At which biaxial strain in the (010) plane does the minimum direct gap of Li5BrCl4 (Immm) reach 5.299 eV, within 0.010 eV? This is answered here by calculations with PBEsol in CP2K. Calculations are available only at the following settings: -1.2, 0, +1.2 and +2.4 %.

We begin at 0 %, where the calculation gives 5.329 eV. That lies too high. To learn which way the value moves, a second run is made at +2.4 %. It gives 5.193 eV.

Since the target falls between the values at 0 % and +2.4 %, we try +1.2 %, which lies between them, and obtain 5.261 eV. Here the target falls in a gap. The results for the neighbouring settings 0 % and +1.2 % lie on either side of 5.299 eV, and neither is within the tolerance. The nearest is 0 %, which gives 5.329 eV. A linear estimate between the two places the target at roughly +0.5 %.

All runs discussed so far are collected in the following table, in the order they were made.

\begin{tabular}{lr}
\hline
strain (\%) & minimum direct gap (eV) \\
\hline
0 & 5.329 \\
2.4 & 5.193 \\
1.2 & 5.261 \\
\hline
\end{tabular}